Calculations with r2SCAN in VASP 6.6.1 are used to find the biaxial strain in its plane at which SiSnSe3S (single layer) has a mean nearest-neighbour distance of 2.468 Å, to within 0.002 Å. No settings other than -1.2, 0, +1.2 and +2.4 % were considered in the runs.

The first calculation, at 0 %, results in 2.481 Å. It is known that stretching a crystal usually moves its atoms apart. As the current value is too high, -1.2 % is run next and gives 2.468 Å. The target of 2.468 Å is met within the tolerance, and the search is stopped.